# In search of the right strain along [1-100] under uniaxial stress: the maximum zone-centre phonon frequency without LO shift of GaInSeS (P-6m2)

At which strain along [1-100] under uniaxial stress does the maximum zone-centre phonon frequency without LO shift of GaInSeS (P-6m2) reach 320.11 cm⁻¹, within 0.40 cm⁻¹? Calculations with PBE+D3(BJ) in VASP are used to answer this question. Within this study, a crystal can be computed at -3, -2, -1 and 0 % only.

The first run, at 0 %, gives 317.23 cm⁻¹. The search began at the very edge of the available settings, and that first result fell short. The next step was therefore -1 %, and it produced 320.02 cm⁻¹. The result falls within the tolerance, which concludes the search.